The goal here is to find the thickness of a film with (10-10) faces at which Nb2AlC (P6_3/mmc) has a work function of 4.1 eV, within 0.1 eV. We answer this with PBEsol, using SIESTA. The set of allowed settings is limited to 5.4, 8, 10.7 and 13.4 Å.

The first run, at 8 Å, gives 3.8 eV. The value is below the target. With only one run, the direction is not yet known, so we try 10.7 Å next, which gives 3.7 eV. That step moved away from the target. We therefore go to the other side, to 5.4 Å, which gives 4.1 eV. This is within the tolerance, so the search ends after three runs.